To see where the density of TiSiC2 (P3m1) comes to 3.643 g/cm³ within 0.007 g/cm³, I varied the biaxial strain in the (0001) plane and calculated each case with PBEsol in VASP 6.6.1. Runs are possible only at -1, 0, +1 and +2 %.

My first run, at 0 %, gave 3.588 g/cm³. The last result was too low, and since stretching a crystal usually lowers its density, −1 % was the sensible next setting. That run gave 3.639 g/cm³. That falls within the tolerance, so I did not need further runs. It took two runs in all.